For Al4RuMo (Cmmm), the question is which thickness of a film with (010) faces brings the surface energy to 1.291 J/m² within 0.001 J/m². Calculations with PET-OMAD-S in UPET were used to find out. For this part of the report, the only settings that could be modelled were 4.2, 8.5, 12.7 and 16.9 Å.

The search began with a run at 16.9 Å, giving 1.289 J/m². The first run used the setting at one end of the available range, and the value it gave was too low. This meant that only the settings on one side of it were left to try, so the next run used 8.5 Å, which gave 1.293 J/m². The target is bracketed by the runs at 8.5 Å and 16.9 Å, and the run at 12.7 Å, in between, gives 1.291 J/m². This is within the tolerance, so the search ended here.